**The density of InP (zinc blende) as a function of share of In replaced by B**

The question here: at what share of In replaced by B does the density of InP (zinc blende) reach 4.38 g/cm³, within 0.09 g/cm³? We answer it with rSCAN calculations in VASP 6.6.1. Keep in mind that the runs are limited to 0, 25, 50, 75 and 100 %.

At 25 %, the first result is 4.64 g/cm³. Too high so far. A second run at 75 %, to learn the direction, gives 3.80 g/cm³. The last two runs, joined by a straight line, point to roughly 40 %. We take 50 %, the nearest option, which gives 4.38 g/cm³. This is within the tolerance, and no further runs are needed.

All runs so far, listed in the order they were done:

```
share replaced (%),density (g/cm³)
25,4.64
75,3.80
50,4.38
```